Which of the 10 sheets that contain selenium has a minimum direct gap of 0.7 eV, within 0.1 eV? We calculate the minimum direct gap of one candidate after another with rev-vdW-DF2 in Quantum ESPRESSO.

Each candidate has already had its mean nearest-neighbour distance calculated, and these earlier results are summarised below.

<table>
<tr><th>candidate</th><th>form</th><th>mean nearest-neighbour distance (Å)</th></tr>
<tr><td>ZrSe2</td><td>2 layers</td><td>2.6950</td></tr>
<tr><td>W2SeS3</td><td>single layer</td><td>2.4342</td></tr>
<tr><td>GaIn5Se4S2</td><td>single layer</td><td>2.5723</td></tr>
<tr><td>ZrSn2Se6</td><td>single layer</td><td>2.7139</td></tr>
<tr><td>ZrHf2Se5S</td><td>single layer</td><td>2.6322</td></tr>
<tr><td>InSe</td><td>3 layers</td><td>2.6938</td></tr>
<tr><td>Pd2TeSe3</td><td>single layer</td><td>2.4750</td></tr>
<tr><td>HgGeSe2</td><td>single layer</td><td>2.6223</td></tr>
<tr><td>GeSnSe2S2</td><td>single layer</td><td>2.5365</td></tr>
<tr><td>CdPSe3</td><td>2 layers</td><td>2.3403</td></tr>
</table>

Earlier results for sheets that contain selenium show that those with a larger mean nearest-neighbour distance mostly have a smaller minimum direct gap, and we use this to guide the choice of the next candidate.

1. For the first candidate, CdPSe3, the calculation gives 1.4 eV.
2. Since the result is above the target, we turn to a crystal with a larger mean nearest-neighbour distance, namely Pd2TeSe3 (2.4750 Å). It gives 1.4 eV.
3. The value is too high. A larger mean nearest-neighbour distance should help, so we take ZrHf2Se5S, whose mean nearest-neighbour distance is 2.6322 Å, and obtain 0.7 eV.

The search is thus finished after three runs, since this crystal is the one we set out to find.